Ni3PdSi3Ge (Pm): volume per atom against pressure

Goal: the pressure where Ni3PdSi3Ge (Pm)'s volume per atom comes to 12.13 Å³, within 0.06 Å³. Calculations are done with PET-OMat-S in UPET. Runs are possible only at 0, 4, 8, 12 and 16 GPa.

We begin at 8 GPa and get 12.63 Å³. So far the value is too high. Since pressure lowers the volume per atom, we move to 12 GPa. The result is 12.38 Å³. From the last two runs, a straight line puts the target at about 16.0 GPa. The nearest setting is 16 GPa. There we get 12.15 Å³. This is within the tolerance of the target value. We stop here after three runs.